We look for the strain along [100] under uniaxial stress at which Al2Ga2BiAs3 (Pm) has a volume per atom of 26.011 Å³, within 0.010 Å³, and run PBE calculations in VASP to find it. The data set contains runs at -1, -0.5, 0, +0.5 and +1 % only.

At 0 %, the first calculation yields 25.949 Å³. So far the result is too low. Because stretching a crystal usually gives it more volume, the next run uses +1 % and obtains 26.085 Å³. The last two runs, joined by a straight line, point to about +0.46 %. The closest available setting, +0.5 %, gives 26.015 Å³. The target, 26.011 Å³, is reached within the tolerance, and the search stops.

The following table records all runs from this section in the order they ran.

```
strain (%)  volume per atom (Å³)
0                         25.949
1                         26.085
0.5                       26.015
```